I want to find the strain along [0001] under uniaxial stress at which the density of PtIr6 (R-3m) reaches 21.87 g/cm³, within 0.01 g/cm³, using PET-OMat-S calculations in UPET. The settings open to me are -0.5, 0, +0.5 and +1 %, and nothing else.

First setting tried: +1 %. Result: 21.69 g/cm³. The current value is too low, and stretching a crystal usually lowers its density. That points me to +0.5 %, which came out at 21.75 g/cm³.

By a straight line through the last two results, the target lies at about -0.50 %. I ran the nearest setting, -0.5 %, and got 21.87 g/cm³. This is within tolerance, so the search ends after three runs.